### Finding the strain along [001] under uniaxial stress that gives Mo3Sb7 (Im-3m) a chosen mean nearest-neighbour distance

This section looks for the strain along [001] under uniaxial stress at which the mean nearest-neighbour distance of Mo3Sb7 (Im-3m) comes to 2.7932 Å (to within 0.0006 Å). The calculations use PBEsol in VASP. Calculations can be run only at the following settings: -2, -1, 0, +1 and +2 %.

The first run, at 0 %, gives 2.7907 Å.

The value so far is too low. Since stretching a crystal usually moves its atoms apart, the next setting to try is +1 %, which gives 2.7930 Å. That is close enough to the target to count, and the search ends here.